## Target density of states near the Fermi level within films that contain tungsten

The target is a density of states near the Fermi level of 0.70 states/eV per atom, within 0.03 states/eV per atom. The candidates are 15 films that contain tungsten. One candidate at a time is calculated with LDA in the unnamed code.

Earlier calculations provide the mean nearest-neighbour distance for all candidates. The table gives them.

| candidate | crystal structure | film | mean nearest-neighbour distance (Å) |
|---|---|---|---|
| TiWC2(11-20) | R-3m | 4.5 Å | 2.068 |
| Ta5W7Mo2(100) | – | 11 Å, Mo at the surface | 2.659 |
| CoRe2W(10-10) | – | 9 Å, W at the surface | 2.577 |
| NbWCN(010) | Cm | 5.8 Å | 2.067 |
| WSiGe(010) | Cmmm | 8.0 Å | 2.530 |
| Ta5Nb2W7(100) | – | 11 Å, Nb at the surface | 2.676 |
| WMoSi4(100) | Cmmm | 9.0 Å | 2.511 |
| WMoN2(11-20) | P3m1 | 5.6 Å | 2.052 |
| HfWN2(11-20) | P-6m2 | 8.7 Å | 2.097 |
| Ti5WC6(100) | C2/m | 19.2 Å | 2.100 |
| Ti2Ta5W7(100) | – | 11 Å, Ti at the surface | 2.674 |
| TaW(100) | – | 11 Å, Ta at the surface | 2.674 |
| TiW(100) | Cmmm | 9.4 Å | 2.620 |
| WMo2(10-10) | CdI2 type | 11.5 Å | 2.594 |
| WMo2C3(11-20) | P-6m2 | 8.6 Å | 2.106 |

The choice of candidate follows a rule for films that contain tungsten. In earlier results, a larger mean nearest-neighbour distance mostly came with a higher density of states near the Fermi level. The search starts with TiW(100). The result is 1.36 states/eV per atom. The value is too high. The search moves to a smaller mean nearest-neighbour distance. For Ti5WC6(100), with 2.100 Å, the result is 0.26 states/eV per atom. A result that is too low calls for a larger mean nearest-neighbour distance. The candidate WMoSi4(100) has 2.511 Å. It yields 0.45 states/eV per atom. The target is higher. Hence WMo2(10-10) is tried, whose mean nearest-neighbour distance is larger at 2.594 Å. Its value is 0.69 states/eV per atom. With this result the search is complete after four runs. This crystal is the answer.